H2C5S2BrN2 (P2_1/c): finding the pressure that gives a target lattice parameter c

At which pressure does the lattice parameter c of H2C5S2BrN2 (P2_1/c) come to 9.7670 Å, within 0.0600 Å? We answered this with rVV10 calculations in VASP. Only 0, 1, 2, 3 and 4 GPa are available as settings for the runs.

At 0 GPa, the result is 10.9156 Å. The current result is too high. Because pressure usually shortens the lattice parameters, the search moved to 1 GPa, which gave 10.5035 Å. The linear estimate is 2.8 GPa. The nearest setting we can use is 3 GPa. It gives 9.9944 Å. From a straight line through the last two results, the target lies at about 3.9 GPa. At 4 GPa, the closest setting, the value is 9.7984 Å. This is within the tolerance, and the search ends.